### BaZrO3 (cubic perovskite): finding the strain along [001] under uniaxial stress that gives the wanted band gap

The task: find the strain along [001] under uniaxial stress at which BaZrO3 (cubic perovskite) has a band gap of 3.718 eV, within 0.005 eV. We use r2SCAN in GPAW 26.7.0 for each run. Pick from 0, +0.75, +1.5 and +2.25 %. Those are the only settings we can run.

Our first setting is +2.25 %. It gives 3.618 eV. Since the first setting was at the end of the list and gave a value that is too low, the remaining settings all lie on one side. We take +0.75 %. The result is 3.681 eV. From the last two runs, a linear estimate puts the target at about −0.13 %. We take 0 %, the closest available. It gives 3.715 eV. This is close enough to the target of 3.718 eV, and we stop after three runs.

All the runs above are gathered in the next table. The order is the order in which they were run.

| strain (%) | band gap (eV) |
|---|---|
| 2.25 | 3.618 |
| 0.75 | 3.681 |
| 0 | 3.715 |